PbBr2 (Cmce): finding the number of layers that gives the wanted band gap

Which number of layers brings the band gap of PbBr2 (Cmce) to 2.557 eV, give or take 0.020 eV? The calculations below, done with rev-vdW-DF2 in Quantum ESPRESSO 7.5, settle it. Runs were only possible at 1, 2, 3 and 4 layers, so the answer is limited to those points.

At 4 layers, the first calculation comes out at 2.449 eV.

With the first run at the end of the range already too low, the search could only move one way. Running 2 layers gave 2.565 eV. That matches 2.557 eV within tolerance, so the search is done.